Ge2SnAs (Pmm2): finding the pressure that gives the wanted Fermi velocity

I wanted the pressure at which Ge2SnAs (Pmm2) has a Fermi velocity of 9.74 ×10⁵ m/s, to within 0.01 ×10⁵ m/s. To find it, I ran MS2 in VASP 6.6.1. The crystal structures were relaxed with PBEsol before these calculations. The only settings available for runs are 0, 2, 4 and 8 GPa.

The first run, at 0 GPa, gives 9.66 ×10⁵ m/s.

Since the starting setting was already an extreme one and the result was too low, I could only move in one direction. The next run, with 4 GPa, gives 9.78 ×10⁵ m/s.

The linear estimate from the last two points is about 2.7 GPa. I ran the closest available setting, 2 GPa, and got 9.72 ×10⁵ m/s.

No available setting hits the target. The results for 2 GPa and 4 GPa bracket 9.74 ×10⁵ m/s, yet both miss the tolerance. I note 2 GPa as the closest, at 9.72 ×10⁵ m/s, and a linear interpolation puts the target at roughly 2.7 GPa.